## The band gap of HfS2 (CdI2 type) as a function of number of layers

To establish the number of layers that gives HfS2 (CdI2 type) a band gap of 0.892 eV, within 0.010 eV, a series of LDA calculations is run in GPAW 26.7.0. Calculations are available only at 1, 2, 3 and 5 layers.

Initially, a run is made at 5 layers. It returns 0.772 eV.
A value that is too low at the very edge of the range leaves only one direction open. Accordingly, 3 layers is tried next, with a result of 0.840 eV.
The last step moved the value in the right direction but not far enough. The next run is at 2 layers, further along, and gives 0.889 eV.
This is within the tolerance of the target, and the search ends here.